Which of 14 crystals that contain niobium has a mean nearest-neighbour distance of 2.129 Å, within 0.020 Å? We calculate the mean nearest-neighbour distance with PET-OMat-S in UPET, one candidate at a time.

Each candidate has a known mean atomic mass, as follows:

```
candidate,structure,mean atomic mass (u)
NbW4,C2/m,165.65
Zr2TaNbC2N2,Pc,63.54
NbC,P6_3/mmc,52.46
Ti3Nb2VN6,Amm2,38.70
TaNbCN,R3m,74.97
ZrTiNbN3,P3m1,45.67
Nb3Al8,C2/m,44.96
NbGa2Ru,I-4m2,83.36
TaNbGa6,Cmmm,86.52
TaNb4C2N3,P-6m2,61.86
Ta2Nb5C7,C2/m,65.04
NbCoRu,Imma,84.30
TaNbN2,P-6m2,75.47
Nb2O5,Pbam,37.97
```

In crystals that contain niobium, mean atomic mass and mean nearest-neighbour distance mostly rise together: a higher mean atomic mass goes with a larger mean nearest-neighbour distance. Earlier results show this, and we use it here.

We calculate Zr2TaNbC2N2 first. It gives 2.232 Å. Since the result is too high, we choose a crystal with a lower mean atomic mass. This is NbC, at 52.46 u. Its result is 2.153 Å. From a straight line through the two most recent points, a mean atomic mass of about 49.09 u is expected to meet the target. Among those left, ZrTiNbN3 (45.67 u) is nearest, and its result is 2.198 Å. For ZrTiNbN3, the value moved the wrong way. The mean atomic mass alone does not decide the result. We continue. Since the result is too high, we choose a crystal with a lower mean atomic mass. This is Ti3Nb2VN6, at 38.70 u. Its result is 2.129 Å. This is the crystal we wanted. It took four runs.